Calculations with PBEsol in VASP are used to find the biaxial strain in the (001) plane at which Ta2Nb2V2C5N (Pm) has a density of 9.14 g/cm³, to within 0.01 g/cm³. At settings other than -2, -1, 0, +1 and +2 %, no runs could be done.

The search begins at 0 %, and the result there is 9.20 g/cm³. Up to this point the value was too high. It is known that stretching a crystal usually lowers its density, so the search moved to +2 % and obtained 9.07 g/cm³. A straight line through the last two runs reaches the target at about +0.9 %. The nearest available setting is +1 %, which gives 9.14 g/cm³. This is within the tolerance, so the search ended after three runs.

The table below lists all runs described above, in the order in which they were made.

| strain (%) | density (g/cm³) |
|---|---|
| 0 | 9.20 |
| 2 | 9.07 |
| 1 | 9.14 |